# Point defects in crystals that contain silicon screened by maximum gap near the Fermi level

Out of 12 point defects in crystals that contain silicon, one with a maximum gap near the Fermi level of 2.44 eV is sought, within 0.10 eV. Each candidate is calculated in turn with PBE in VASP.

Known values of the distance to the site's neighbours, from earlier calculations, are listed for each candidate below.

```
candidate	crystal structure	defect	mean distance to neighbours (Å)
Si9Ge	I-4	Bi-doped, cell of 40 atoms	2.68
Sc2Si2O7	C2/m	In-doped, cell of 33 atoms	2.21
Si3N4	P6_3/m	Ce-doped, cell of 28 atoms	2.13
Si3Ge3N8	R-3m	S-doped, cell of 28 atoms	2.21
VCoSi	half-Heusler	25% Ti	2.41
Zn2SiO4	I-42d	Ag-doped, cell of 28 atoms	2.18
Si2GeN4	I-42d	12.5% In	2.09
La3Si2N3O4	Immm	12.5% F	2.68
Si4Ge	R-3m	Ga-doped, cell of 30 atoms	2.42
Hf3Si3N8	R3	Se-doped, cell of 28 atoms	2.43
TiSi2GeN4O2	P1	25% Cl	2.32
CdSiAs2	I-42d	Cu-doped, cell of 32 atoms	2.46
```

Among point defects in crystals that contain silicon, a larger distance to the site's neighbours mostly goes with a smaller maximum gap near the Fermi level, according to earlier results. The search uses this as a guide.

The first candidate is Ce-doped Si3N4. Its maximum gap near the Fermi level comes out as 1.13 eV.

The value lies below the target, so the next candidate needs a smaller distance to the site's neighbours. Si2GeN4 with 12.5% In, with 2.09 Å, gives 2.48 eV.

The result meets the target value 2.44 eV. This crystal is the one sought, found after two runs.